The biaxial strain in the (111) plane at which the density of YZn (CsCl type) reaches 6.18 g/cm³, within 0.02 g/cm³, was determined by calculations with LDA in the unnamed code. The answer has to be looked for among -2, -1, 0, +1 and +2 %, since runs are possible at these settings only.

First, a run at 0 % was made, giving 6.11 g/cm³.

Because the result so far was too low and stretching a crystal usually lowers its density, −1 % was chosen next. It gave 6.19 g/cm³.

This agrees with the target of 6.18 g/cm³ within the tolerance. In total, two runs were made.

Exactly 6.18 g/cm³ would be obtained at about −0.87 %, as estimated by interpolation between the runs.